**Searching crystals of space group Pmmm that contain platinum for a target net spin moment per atom**

Here the question is which of 8 crystals of space group Pmmm that contain platinum gives a net spin moment per atom of 0.64 μB. A deviation of 0.02 μB is allowed. The net spin moment per atom is calculated candidate by candidate, using LDA in SIESTA. The structures came from an earlier relaxation. That relaxation used PBE.

The density of states near the Fermi level of every candidate is known from earlier calculations. Here they are.

| candidate | DOS within 0.2 eV of the Fermi level (states/eV per atom) |
|---|---|
| CoPdPtRu | 1.678 |
| Fe2PdPt | 0.704 |
| MnNi2Pt | 1.408 |
| Ni5Pt | 1.736 |
| CoAgPdPt | 1.593 |
| CoCuPt2 | 0.974 |
| Ni2PdPt | 1.698 |
| CoNiPt2 | 1.223 |

For crystals of space group Pmmm that contain platinum, earlier results link two properties. When the density of states near the Fermi level is higher, the net spin moment per atom is mostly smaller. The search follows this trend. The first candidate is MnNi2Pt. Its net spin moment per atom comes out at 1.17 μB. This lies above the target. A higher density of states near the Fermi level should help. Ni2PdPt is taken next, with a density of states near the Fermi level of 1.698 states/eV per atom. The result is 0.48 μB. A linear estimate from the last two results gives a density of states near the Fermi level of about 1.631 states/eV per atom. CoAgPdPt is nearest among those left. Its density of states near the Fermi level is 1.593 states/eV per atom, and it gives 0.64 μB. This crystal meets the target of 0.64 μB. The search is complete.